### Minimum direct gap of CdSe (zinc blende) as a function of thickness of a film with (110) faces

The thickness of a film with (110) faces is sought at which the minimum direct gap of CdSe (zinc blende) comes to 1.454 eV, within 0.030 eV. The minimum direct gap is calculated with PBE in VASP 6.6.1. Runs can be made only at 4.4, 6.6, 8.8 and 11 Å.

The first run is at 8.8 Å and gives 1.344 eV. The value is too low. One run does not give the direction, so a second run follows at 11 Å: 1.202 eV. The last step went the wrong way, so 4.4 Å, on the other side, is next. It gives 1.876 eV. Target bracketed by 4.4 Å and 8.8 Å. Next: 6.6 Å, giving 1.452 eV. This is close enough to the target, and the search ends here after four runs.